The question is which of 9 crystals that contain tin has a minimum direct gap equal to 2.27 eV to within 0.09 eV. Candidates are calculated one after another with PBE, using FLEUR. Structures used in these calculations had been relaxed with PBEsol. Candidates and their known mean atomic mass:

```
candidate           mean atomic mass (u)
Sn3N4 (P6_3/m)                      58.9
BaSnPCl (R3m)                       80.6
Li8SnO6 (R-3)                       18.0
Sr2HfSnN4 (C2/m)                    66.1
SiSn (zinc blende)                  73.4
HfSnO4 (Cmmm)                       60.2
HfSn3O8 (C2/m)                      55.2
CdSnO3 (R-3)                        55.8
SnSiO4 (I-4m2)                      35.1
```

The choice is guided by earlier results for crystals that contain tin: in these, the minimum direct gap is mostly smaller where the mean atomic mass is higher.

Starting with Sn3N4, the calculation yields a minimum direct gap of 0.17 eV. The value is too low. Li8SnO6, with its lower mean atomic mass of 18.0 u, is calculated next and yields 4.18 eV. Joining the last two results by a straight line gives a mean atomic mass of about 37.5 u for the target. The closest candidate left is SnSiO4, at 35.1 u, which yields 2.85 eV. The value is too high. HfSn3O8, with its higher mean atomic mass of 55.2 u, is calculated next and yields 2.00 eV. The search ends here without a candidate. According to the rule that guided it and the values computed so far, the wanted crystal would have a mean atomic mass from 35.1 u to 55.2 u, and none of the candidates not yet computed lies in that interval. Of the crystals computed, HfSn3O8 came closest, at 2.00 eV.